Which of 10 crystals of space group Pmmm that contain nickel has a maximum atomic spin moment of 6.6 μB, to within 0.2 μB? We calculate the maximum atomic spin moment with PBE+U in VASP, one candidate at a time. The volume per atom of each candidate is known from earlier calculations and is listed below.

```
candidate   volume per atom (Å³)
Ba2LaNi3O7                 14.24
LaGdCo4Ni6                 14.12
SrCaNi2O4                  13.10
GdYNi10                    13.61
Eu2Zn5Ni5                  16.12
Eu2Ni5Cu5                  14.92
Ba2LuNi3O7                 13.39
Ba2YNi3O7                  13.62
Sr3MgNi4O8                 13.05
Ca2LuNi3O7                 12.20
```

To choose the next candidate, we use a trend seen in earlier results for crystals of space group Pmmm that contain nickel: where the volume per atom is larger, the maximum atomic spin moment is mostly larger as well.

1. The search opens with Ba2YNi3O7. Its maximum atomic spin moment is 1.7 μB.
2. The result is below the target. We therefore try Eu2Zn5Ni5, with a larger volume per atom of 16.12 Å³, and obtain 6.7 μB.

That is close enough to the target of 6.6 μB, so this crystal is our answer.